The task is to find, among 12 crystals that contain magnesium, one whose effective electron mass is 0.12 mₑ within 0.01 mₑ. Calculations use PBE in VASP, one crystal at a time.

The table lists the minimum direct gap of every candidate, taken from earlier calculations.

| candidate | structure | minimum direct gap (eV) |
|---|---|---|
| Mg3As2 | Ia-3 | 1.4 |
| Mg3Zn2CdO6 | Cm | 1.4 |
| RbLaMgMoO6 | F-43m | 2.0 |
| NaMgBO3 | C2/c | 3.6 |
| Mg2ZnHgO4 | Amm2 | 0.7 |
| Mg2SnO4 | Imma | 2.5 |
| Mg2SiO4 | spinel | 4.8 |
| Mg2PBr | P3m1 | 1.8 |
| MgZn2CdTe2Se2 | Cmm2 | 0.9 |
| MgZn7S8 | P3m1 | 2.2 |
| Mg8Te3SeS4 | P3m1 | 1.7 |
| Mg3Sc2N4 | C2/c | 1.8 |

Earlier results for crystals that contain magnesium show that those with a larger minimum direct gap mostly have a larger effective electron mass. This guides the choice here.

Calculated first, Mg2PBr has an effective electron mass of 0.21 mₑ. That is too high, so a crystal with a smaller minimum direct gap is next: Mg3As2, at 1.4 eV. It gives 0.12 mₑ. This is the crystal that was sought, and the search ends.